ScRu (CsCl type): which biaxial strain in the (001) plane gave the volume per atom we were after

We used the chgnet package with CHGNet 0.3.0 to work out which biaxial strain in the (001) plane gave ScRu (CsCl type) a volume per atom of 16.692 Å³, allowing 0.010 Å³ either way. Only the settings -1.5, -0.75, 0, +0.75 and +1.5 % are admissible for the calculations.

We started at 0 % and got 16.553 Å³.

At this point the value was too low. We knew that stretching a crystal usually gives it more volume, so we moved to +1.5 %, which gave 16.690 Å³. This was close enough to 16.692 Å³, so no further runs were needed.